The task was to find which of 10 crystals of three elements had a bulk modulus of 74.70 GPa, within 7.00 GPa. The bulk modulus was calculated with optPBE-vdW in VASP 6.6.1 for one candidate at a time.

From earlier calculations, the mean nearest-neighbour distance of every candidate was already known. These values are listed below.

```
candidate  structure  mean nearest-neighbour distance (Å)
CaPb3F8        Pm-3m                                 2.48
Ca3PbF8        Pm-3m                                 2.42
SrAgO2        P4/mmm                                 2.27
NbAlO4      P2_12_12                                 1.93
InAgO2          R-3m                                 2.13
SiSbTe3          R-3                                 2.63
TiVN2         P4/mmm                                 2.10
NaAlTe2        I-42d                                 2.77
CuScO2          R-3m                                 1.93
Mg2TaN3         C2/m                                 2.15
```

Since earlier results for crystals of three elements mostly paired a larger mean nearest-neighbour distance with a lower bulk modulus, this was used to decide which candidate to try. For the first candidate, CuScO2, the bulk modulus was 135.04 GPa. This was too high, so a crystal with a larger mean nearest-neighbour distance was chosen next: InAgO2, whose mean nearest-neighbour distance was 2.13 Å. It gave 108.41 GPa. A linear estimate based on the last two results gave a mean nearest-neighbour distance of about 2.38 Å. The closest remaining candidate, Ca3PbF8 at 2.42 Å, gave 77.22 GPa. Since this was close enough to 74.70 GPa, this crystal was the one looked for and the search ended after three runs.